Runs with PBEsol in VASP 6.6.1 are used to find the biaxial strain in the (001) plane at which LiInO2 (I4_1/amd) has a mean nearest-neighbour distance of 2.171 Å, to within 0.001 Å. Calculations are available only at the following settings: 0, +1.2, +2.4 and +3.6 %.

The first setting tried is 0 %, and the value there is 2.174 Å.

The first run was made at a setting at one end of the range, and its value was too high, so only settings on one side remain. The next run therefore uses +1.2 %, which gives 2.171 Å.

The result agrees with the target of 2.171 Å within the tolerance, so the search stops here.